Which of 10 crystals that contain silicon has a band gap of 2.04 eV, within 0.08 eV? To find out, we calculate the band gap for one candidate after another with PBE in PySCF. These calculations start from structures that had already been relaxed with PBEsol. The mean atomic mass is already known for every candidate and is listed below.

```
candidate   structure  mean atomic mass (u)
HfSiC2         P6_3mc                  57.6
HfSiO4          P-4m2                  45.1
CoSi            P2_13                  43.5
Si3GeC4          P3m1                  25.6
Si2Ge           P-3m1                  42.9
Co3SiGe         P-6m2                  55.5
Si3GePb2C6       P31m                  53.6
Hf2SiGeTe2      P-4m2                 118.8
TaMnSi          P-62m                  88.0
LaRu2Si2       I4/mmm                  79.4
```

Among crystals that contain silicon, a higher mean atomic mass has mostly gone together with a smaller band gap in earlier results. We use this to choose the next candidate.

A first calculation for Hf2SiGeTe2 gives a band gap of 0.00 eV. Below target. A candidate with a lower mean atomic mass is taken: HfSiC2, mean atomic mass = 57.6 u, giving 1.04 eV. Because the result is too low, we choose Si3GeC4 next, whose mean atomic mass of 25.6 u is lower. Its value is 2.04 eV. This crystal meets the tolerance, and the search closes after three runs.